The question is at which share of In replaced by Al the density of GaInSb2 (P3m1) reaches 5.50 g/cm³, within 0.04 g/cm³. Calculations with PET-OMAD-S in UPET provide the answer. Only the settings 0, 33.3, 66.7 and 100 % can be examined, as the runs are restricted to these values.

Starting at 33.3 %, the calculation gives 5.42 g/cm³. To learn how the value responds, a second run at 66.7 % follows the first, too low, result. It gives 5.17 g/cm³. Reversing direction, the calculation at 0 % gives 5.63 g/cm³. No available setting meets the target of 5.50 g/cm³ within the tolerance. It falls between the results of the adjacent settings 0 % and 33.3 %, of which 33.3 % comes closest with 5.42 g/cm³. Linear interpolation between them places the target at roughly 21 %.